This record follows a search for the biaxial strain in the (010) plane that brings the effective hole mass of Nb2O5 (C2/m) to 1.910 mₑ, within 0.004 mₑ. All runs used r2SCAN in VASP 6.6.1. Calculations are available only at the following settings: -2, -1, 0, +1 and +2 %.

At 0 %, the first run gives 1.917 mₑ. This value is too high. With only one run we cannot tell in which direction to move, so we try -2 % next and get 1.889 mₑ. With the target somewhere between the results at -2 % and 0 %, the next run goes to -1 % and gives 1.899 mₑ. The search ends without a match. Between -1 % and 0 % the result crosses 1.910 mₑ, yet both miss the tolerance. 0 % comes closest, giving 1.917 mₑ. By linear interpolation, the target would be reached near -0.4 %.